Runs with HSE06 in the unnamed code are used to find a crystal with an elastic constant C44 of 75.01 GPa, within 9.00 GPa. There are 15 crystals that contain vanadium to choose from, and they are calculated one at a time. The following table gives the formation energy of each candidate. The values come from earlier calculations.

```
candidate	structure	formation energy (eV/atom)
V2In	I4/mmm	-0.04
V6CoRh	Pm-3	-0.24
V2FeW	Heusler	0.22
KBaV2O6	Fm-3m	-2.41
Ta2VC3	P-3m1	-0.65
VRu3	Cu3Au type	-0.10
ZrV3C4	Pm-3m	-0.47
V2Al	I4/mmm	-0.28
VMo3	Fm-3m	-0.11
V2Co	I4/mcm	0.13
VMoSi2C4	P3m1	0.06
VRh3	Cu3Au type	-0.50
VMo7	P4/mmm	-0.06
Ta2VN3	R32	-1.29
NbVMo2	P4/mmm	-0.09
```

Within crystals that contain vanadium, the elastic constant C44 is mostly lower where the formation energy is higher. This rule from earlier results directs the search.

The search starts with VRh3. The result is 226.93 GPa. This is above the target. The next crystal is V2Co, whose formation energy of 0.13 eV/atom is higher. It gives 75.47 GPa. This is within the tolerance. This crystal is the one sought.